## Finding the share of W replaced by Nb that gives W (bcc) a chosen lattice parameter a

Calculations with MACE-MPA-0 in MACE are used to find at which share of W replaced by Nb the lattice parameter a of W (bcc) equals 3.180 Å, within 0.001 Å. Calculations are available only at 0, 3.12, 6.25 and 12.5 %.

Starting at 12.5 %, the result is 3.192 Å. At the first setting, which lies at the edge of the range, the value was too high. The search continues on the only side left, with 3.12 %, and the result is 3.179 Å. The target is reached within the tolerance, and the search finishes here. Between the runs, a value of exactly 3.180 Å would lie at roughly 3.84 %.